This search aimed to find the biaxial strain in the plane normal to [001] that brings the pressure of HfSiO4 (I4_1/amd) to 6.7 GPa, within 0.3 GPa. All runs used PBEsol in the unnamed code. Runs were only possible at -2.52, -2.26, -0.59, +1.99, +2.29 and +4.54 %.

We started at -0.59 %, which gave 1.6 GPa. Because stretching a crystal lowers the pressure in it and the last result was too low, the next setting followed directly: -2.26 %. Its run gave 6.8 GPa.

It lay within the tolerance, and the search stopped there. An interpolation between the runs gave about -2.228 % as the setting for exactly 6.7 GPa.